**Search among crystals that contain zinc for a crystal with the wanted bulk modulus**

This search looks for a crystal with a bulk modulus of 144 GPa, within 6 GPa, among 12 crystals that contain zinc. Each candidate in turn gets a SevenNet-l3i5+D3(BJ) calculation in SevenNet 0.13.0. The following table lists the formation energy for each candidate, taken from earlier calculations.

| candidate | formation energy (eV/atom) |
|---|---|
| MgZn5O6 (R3) | -1.661 |
| ZnO (P4_2/mnm) | -1.414 |
| ZnCdSe2 (R3m) | -0.590 |
| HfZn2GeO6 (R3) | -2.133 |
| Zn3CdHg2S6 (Cm) | -0.595 |
| SrZn3O4 (R-3m) | -1.626 |
| HfZn2PbO6 (R3) | -1.883 |
| MgZnGe2O6 (Pmc2_1) | -1.848 |
| MgZnCdO3 (P2_1/m) | -1.712 |
| ZnHg5S6 (Pm) | -0.313 |
| ZnI2O6 (P3) | -0.731 |
| MgZnSe2 (P3m1) | -0.926 |

The choice follows a trend in earlier results for crystals that contain zinc: where the formation energy is higher, the bulk modulus is mostly lower.

For the first candidate, HfZn2PbO6, the calculation yields a bulk modulus of 153 GPa.

To bring the result down toward the target, we choose a higher formation energy: MgZnGe2O6 with -1.848 eV/atom, giving 203 GPa.

The value for MgZnGe2O6 departs from the target instead of approaching it, so the formation energy alone does not guide the search reliably. Further candidates follow. Since the value is too high, the next choice is ZnO, with a higher formation energy of -1.414 eV/atom. The calculation returns 123 GPa.

Joining the last two results by a straight line gives a formation energy of roughly -1.528 eV/atom. We take SrZn3O4 (-1.626 eV/atom), the nearest candidate left, and obtain 141 GPa.

This meets the target of 144 GPa, and the search stops after four runs.